Among 14 crystals of space group Cm that contain nitrogen, I searched for one with a band gap of 1.77 eV, within 0.07 eV. The calculations used r2SCAN in GPAW, one candidate per run. The structures were not relaxed with the method used here. That step was done with PBEsol.

The candidates and their known mean atomic mass:

| candidate | mean atomic mass (u) |
|---|---|
| Y3Ga2InN6 | 50 |
| AlGa9In2N12 | 44 |
| YSc3GaN5 | 36 |
| Sc3AlIn2N6 | 40 |
| AlGaIn4N6 | 53 |
| Ga3InN4 | 48 |
| YGa4InN6 | 47 |
| Ga2PN | 46 |
| Al4GaIn2BN8 | 33 |
| YAl2Ga4InN8 | 41 |
| Ga3AlN4 | 37 |
| Al2GaInN4 | 37 |
| Al6PN5 | 22 |
| YAl2Ga2InN6 | 40 |

The choice was guided by earlier results for crystals of space group Cm that contain nitrogen. In those, a higher mean atomic mass mostly came with a smaller band gap. The first candidate is Sc3AlIn2N6. Its band gap comes out as 2.22 eV. Too high, so I picked AlGa9In2N12, whose mean atomic mass is higher at 44 u. Its result is 2.05 eV. Joining the last two results with a straight line, the target falls at a mean atomic mass of about 51 u. Of the remaining crystals, Y3Ga2InN6 is closest, at 50 u. It gives 1.74 eV. That settles it, after three runs in total.